For Re3S4Cl (P-1), the question is what biaxial strain in the (001) plane gives an in-plane stress of -2.4 GPa, within 0.4 GPa. Runs at different settings were calculated in VASP with PBE+D3(BJ). Only a fixed set of settings is available for the runs, namely -3, -1.5, +1.5 and +3 %.

The value at +3 %, the first setting tried, is 3.4 GPa. At this stage the value is too high. Since more stretching needs more tensile stress, the search moved to +1.5 %, and the calculation there gave 1.9 GPa.

From the last two runs, a straight line would reach the target near -2.8 %. Since the nearest available setting is -3 %, the next run uses it and gives -5.3 GPa. A linear estimate from the last two runs gives about -1.2 %. The next run is therefore made at -1.5 %, the nearest available setting, and gives -2.4 GPa. This result is close enough to the target of -2.4 GPa, and the search stops after four runs.